At which biaxial strain in the (100) plane does the mean nearest-neighbour distance of Si2Ge3 (R3m) reach 2.419 Å, within 0.002 Å? Calculations with Tersoff in LAMMPS answer this. Runs are possible only at the following settings: -1.5, 0, +1.5 and +3 %.

First run at -1.5 %: 2.379 Å. The current value is too low. It is known that stretching a crystal usually moves its atoms apart. The next setting is therefore +1.5 %, giving 2.414 Å. The last step went the right way but not far enough. At +3 % the result is 2.419 Å. The result is within the tolerance, and the search stops.